How the volume per atom of Si2N2O (Cmc2_1) depends on pressure: status of the search

I am looking for the pressure at which the volume per atom of Si2N2O (Cmc2_1) comes to 11.848 Å³ (within 0.030 Å³), using PBEsol in Quantum ESPRESSO 7.5. For this question I am limited to the settings 0, 1.5, 3 and 6 GPa, and I cannot place runs between them.

At 6 GPa I get 11.347 Å³. The value so far was too low. Since pressure lowers the volume per atom, I moved to 1.5 GPa, on the side this points to, and obtained 11.841 Å³. That is close enough to the target of 11.848 Å³, and the search ends here.